# Screening films that contain silicon by work function

Which of these 11 films that contain silicon has a work function of 2.307 eV, within 0.080 eV? We find out by running PBE in Quantum ESPRESSO on one candidate at a time. Here is the mean nearest-neighbour distance for each candidate, taken from earlier calculations.

| candidate | crystal structure | film | mean nearest-neighbour distance (Å) |
|---|---|---|---|
| TiNbSi2Ge2(100) | C2 | 6.5 Å | 2.59 |
| CaMnSi(100) | P4/nmm | 3.9 Å | 2.56 |
| Ti2SiC(100) | P2_1/m | 14.0 Å | 2.20 |
| ZrTiSi4(110) | F222 | 4.3 Å | 2.48 |
| BaSi(100) | Cmcm | 5.0 Å | 2.81 |
| VWMoSi2Ge(100) | – | 8 Å, V at the surface | 2.60 |
| CaSi2(11-20) | CdI2 type | 7.8 Å | 2.65 |
| Ti2CoNiSi2(100) | Pmn2_1 | 3.7 Å | 2.33 |
| NiSi(100) | Pnma | 13.0 Å | 2.29 |
| Hf4ZnSi(100) | I422 | 13.2 Å | 2.73 |
| CoAuSi2(100) | Pmn2_1 | 3.5 Å | 2.24 |

If we look at earlier results for films that contain silicon, a larger mean nearest-neighbour distance mostly comes with a smaller work function. We choose the next candidate with that in mind.

1. We start with TiNbSi2Ge2(100), and its work function comes out at 4.260 eV.
2. The result is above the target, so we go for a larger mean nearest-neighbour distance. With BaSi(100), at 2.81 Å, we get 2.308 eV.

This crystal fits 2.307 eV, and the search ends here after two runs.